Among 11 crystals of the CsCl type, we look for a maximum atomic spin moment of 1.69 μB within 0.30 μB, calculating one candidate after another with PBEsol in VASP 6.6.1. For each candidate, the mean nearest-neighbour distance is known from earlier calculations and is shown below.

\begin{tabular}{lr}
\hline
candidate & mean nearest-neighbour distance (Å) \\
\hline
MnIr & 2.5971 \\
CuRh & 2.5386 \\
CoSn & 2.6885 \\
GdCd & 3.2161 \\
MnFe & 2.4007 \\
MnAg & 2.7355 \\
GdZn & 3.0631 \\
RuMo & 2.6645 \\
MnHg & 2.8177 \\
TaFe & 2.6220 \\
FeMo & 2.5690 \\
\hline
\end{tabular}

Candidates are chosen using a trend seen in earlier results for crystals of the CsCl type. Those with a larger mean nearest-neighbour distance mostly show a larger maximum atomic spin moment.

1. The calculation for GdCd, the first candidate, yields a maximum atomic spin moment of 6.96 μB.
2. The result exceeds the target. We move to a smaller mean nearest-neighbour distance and take MnAg (2.7355 Å), which yields 3.84 μB.
3. A linear estimate from the last two results gives a mean nearest-neighbour distance of about 2.4043 Å. The closest remaining candidate is MnFe, at 2.4007 Å, which yields 1.62 μB.

That meets the target of 1.69 μB within the tolerance. The search ends here, after three runs.